**Finding a crystal with the wanted volume per atom among crystals that contain sulfur**

Among 12 crystals that contain sulfur, we look for one with a volume per atom of 19.65 Å³, to within 0.30 Å³. Each candidate is calculated in turn, with r2SCAN in VASP 6.6.1. Each candidate's mean atomic mass is known in advance, and the table lists it.

<table>
<tr><th>candidate</th><th>mean atomic mass (u)</th></tr>
<tr><td>SnS2 (CdI2 type)</td><td>61</td></tr>
<tr><td>TiS2 (CdI2 type)</td><td>37</td></tr>
<tr><td>Cd2SeS (P3m1)</td><td>84</td></tr>
<tr><td>HgS (rock salt)</td><td>116</td></tr>
<tr><td>Zr3S (P6_322)</td><td>76</td></tr>
<tr><td>MgS (Imm2)</td><td>28</td></tr>
<tr><td>ZnS (P6_3mc)</td><td>49</td></tr>
<tr><td>SbS4 (I-42m)</td><td>50</td></tr>
<tr><td>MoS2 (P6_3/mmc)</td><td>53</td></tr>
<tr><td>CdS (wurtzite)</td><td>72</td></tr>
<tr><td>ZrSF6 (Fm-3m)</td><td>30</td></tr>
<tr><td>FeS2 (Pnnm)</td><td>40</td></tr>
</table>

Among crystals that contain sulfur, a higher mean atomic mass mostly goes with a larger volume per atom, according to earlier results. That helps us pick the next candidate.

1. We begin with ZrSF6, which gives 18.28 Å³.
2. That is too low, so next we take a crystal with a higher mean atomic mass: FeS2, whose mean atomic mass is 40 u. It gives 13.48 Å³.
3. The result for FeS2 moved away from the target, against the rule of thumb, so the mean atomic mass is not all that counts. We carry on with the search. Since the result is below the target, we pick Zr3S, with a higher mean atomic mass of 76 u. Result: 21.81 Å³.
4. A linear estimate from the last two results points to a mean atomic mass of roughly 67 u. The closest remaining candidate is CdS, at 72 u, which gives 25.50 Å³.
5. CdS does not follow the rule of thumb, as its result lies further from the target. So the mean atomic mass alone does not settle it, and we continue. Since the result is above the target, we pick ZnS, with a lower mean atomic mass of 49 u. Result: 19.57 Å³.

This is the crystal we were looking for, found after five runs.